The task is to find, among 11 films that contain cadmium, one with a surface energy of 0.24 J/m² within 0.03 J/m². The surface energy is calculated with MACE-MPA-0 in MACE, candidate by candidate.

The table lists the mean nearest-neighbour distance of each candidate as obtained in earlier calculations.

<table>
<tr><th>candidate</th><th>crystal structure</th><th>film</th><th>mean nearest-neighbour distance (Å)</th></tr>
<tr><td>Cd2Hg3Te3Se2(010)</td><td>Cm</td><td>4.6 Å</td><td>2.6921</td></tr>
<tr><td>MgZn3Cd2O6(10-10)</td><td>P31m</td><td>5.1 Å</td><td>1.9718</td></tr>
<tr><td>MgCd3HgTe5(100)</td><td>Imm2</td><td>7.0 Å</td><td>2.8101</td></tr>
<tr><td>MgZnCd2Te4(010)</td><td>Cm</td><td>4.6 Å</td><td>2.6982</td></tr>
<tr><td>Cd5TeSe2S2(100)</td><td>I-4m2</td><td>8.6 Å</td><td>2.6074</td></tr>
<tr><td>MgZnCdO3(010)</td><td>Cm</td><td>10.0 Å</td><td>1.9906</td></tr>
<tr><td>Cd2Sn3O8(100)</td><td>C2/m</td><td>10.6 Å</td><td>2.0972</td></tr>
<tr><td>Tl2CdGeTe4(100)</td><td>I-42m</td><td>4.2 Å</td><td>2.9377</td></tr>
<tr><td>CdHg4S5(100)</td><td>I-4m2</td><td>6.4 Å</td><td>2.5369</td></tr>
<tr><td>Zn2CdO3(100)</td><td>C2</td><td>10.2 Å</td><td>1.9987</td></tr>
<tr><td>Cd5Te4Se(100)</td><td>I-4m2</td><td>6.8 Å</td><td>2.7708</td></tr>
</table>

Earlier results show that for films that contain cadmium the mean nearest-neighbour distance and the surface energy mostly move in opposite directions: a larger mean nearest-neighbour distance, a lower surface energy. The choice follows this rule.

The first candidate is MgZnCd2Te4(010), with a surface energy of 0.17 J/m². Too low. We move to a smaller mean nearest-neighbour distance and take Cd5TeSe2S2(100) (2.6074 Å), which gives 0.25 J/m². With the target, 0.24 J/m², met, this is the crystal sought. The search ends after two runs.